For HfSiO4 (Fmmm), the question is which biaxial strain in the (100) plane brings the minimum direct gap to 4.7 eV, within 0.1 eV. This is answered by calculations with LDA in SIESTA. All structures used here were relaxed beforehand with PBEsol. Runs are limited to -1.2, 0, +1.2 and +2.4 %, and no intermediate settings are available.

The initial calculation at +1.2 % yields 4.3 eV. The value falls short of the target. Since one run alone does not indicate the direction, we try −1.2 % next and obtain 4.7 eV. This value, 4.7 eV at −1.2 %, meets the target of 4.7 eV, so two runs were sufficient.